Calculations with r2SCAN+D3(BJ) in VASP 6.6.1 serve to determine the pressure at which Na (bcc) reaches a Fermi velocity of 11.919 ×10⁵ m/s, within 0.040 ×10⁵ m/s. The accessible settings are limited to 0, 2, 4 and 6 GPa, and no intermediate values can be run.

The first run, at 2 GPa, gives 11.678 ×10⁵ m/s. The result lies below the target, but one run cannot tell which way to move. At 6 GPa, the second run gives 12.092 ×10⁵ m/s. Using a straight line through the last two runs, the estimate is about 4.3 GPa. The nearest setting, 4 GPa, yields 11.947 ×10⁵ m/s. With 11.947 ×10⁵ m/s, the run at 4 GPa meets the target. In total, three runs were made.